Question for this entry: which of the 13 crystals that contain aluminium reaches a formation energy of -0.2133 eV/atom (within 0.0300 eV/atom)? Each candidate gets its own PET-OMat-S calculation in UPET.

Listing the mean nearest-neighbour distance of each candidate, taken from calculations done before:

\begin{tabular}{lrr}
\hline
candidate & structure & mean nearest-neighbour distance (Å) \\
\hline
Al3Co4Ge & Pmmm & 2.455 \\
NbAlN2 & P3m1 & 1.945 \\
NbAlW & P-6m2 & 2.697 \\
Al5NiRu & R3m & 2.604 \\
Al3Ga3CoNiPt2 & Pm & 2.481 \\
InAlN2 & P-3m1 & 2.024 \\
AlAuTe2 & R3m & 2.668 \\
Al5Cu2IrRu & Pmm2 & 2.482 \\
LiYAlSi2 & Imm2 & 2.644 \\
Y2ScAl3N6 & Pmmm & 2.225 \\
AlNiAg2 & F-43m & 2.697 \\
Al2SbAs & P-4m2 & 2.559 \\
CaMgAl8Co2 & Cmmm & 2.526 \\
\hline
\end{tabular}

I go by a trend among crystals that contain aluminium: a larger mean nearest-neighbour distance usually comes with a higher formation energy.

For CaMgAl8Co2, the first candidate, the result is -0.2944 eV/atom. The result is below the target, so I picked Al2SbAs, with a larger mean nearest-neighbour distance of 2.559 Å. Result: -0.2840 eV/atom. To bring the value up I chose Al5NiRu, whose mean nearest-neighbour distance of 2.604 Å is larger. Its result is -0.2286 eV/atom. Good enough: this crystal meets the target, and it took three runs.